### Identification among crystals that contain titanium of a crystal with a given minimum direct gap

Which of 15 crystals that contain titanium has a minimum direct gap of 3.6 eV, to within 0.1 eV? Candidates are calculated one after another with optB88-vdW in CP2K. For each candidate, the mean nearest-neighbour distance is available from earlier work and appears in the table below.

| candidate | mean nearest-neighbour distance (Å) |
|---|---|
| BaTiO3 (cubic perovskite) | 2.1822 |
| Ba2TiO4 (I4/mmm) | 2.2329 |
| TiO2 (I4_1/amd) | 1.9452 |
| ZrTiPb2O6 (P4mm) | 2.0940 |
| Ti3GeO8 (C222) | 1.9284 |
| ZrTi3O8 (C222) | 1.9537 |
| TiPtGe (half-Heusler) | 2.6004 |
| HfTiO4 (R-3m) | 2.1046 |
| Ti2CO2 (I-4m2) | 1.8844 |
| TiCl4 (C2/c) | 2.2661 |
| ZrHfTi2S8 (P3m1) | 2.5029 |
| Hf2TiSiO8 (I-4m2) | 1.7846 |
| TiGe (zinc blende) | 2.5350 |
| TiO2 (P4_2/nmc) | 1.8984 |
| PbTiO3 (I4/m) | 1.9317 |

Earlier results for crystals that contain titanium show that those with a larger mean nearest-neighbour distance mostly have a smaller minimum direct gap. This trend guides the choice of the next candidate.

Calculated first, TiGe gives a minimum direct gap of 0.3 eV.

With the value too low, Hf2TiSiO8 is chosen next for its smaller mean nearest-neighbour distance of 1.7846 Å. The calculation returns 3.6 eV.

This is close enough to the target of 3.6 eV, and the search concludes with this crystal after two runs.